## Finding a target density among crystals that contain phosphorus

Among 13 crystals that contain phosphorus, we look for one whose density equals 3.34 g/cm³ within 0.09 g/cm³. VASP calculates the density at the r2SCAN+rVV10 level for one candidate at a time.

The mean atomic mass is known beforehand for each candidate:

```
candidate         mean atomic mass (u)
SnPI (P3m1)                         92
In3B3P2N4 (P3m1)                    41
TaP (NiAs type)                    106
ScPbPCl2 (P-6m2)                    71
CoPSe3 (R-3)                        65
AlPSe4 (I-4)                        62
AlB3P2N2 (Pmm2)                     19
SrCa2P2O8 (R-3m)                    28
Zr2P2S (P-3m1)                      55
Ga3InAsP3 (P3m1)                    61
Ga3P2N (P3m1)                       48
GaAlP2 (R3m)                        40
AlIn2P3 (P3m1)                      58
```

Earlier results show a trend within crystals that contain phosphorus. A higher mean atomic mass mostly comes with a higher density, which points to the next candidate.

1. Starting with SnPI, we obtain 5.20 g/cm³.
2. Too high. The next choice is ScPbPCl2, with a lower mean atomic mass of 71 u, and it returns 3.39 g/cm³.

This crystal meets the target of 3.34 g/cm³, so the search ends after two runs.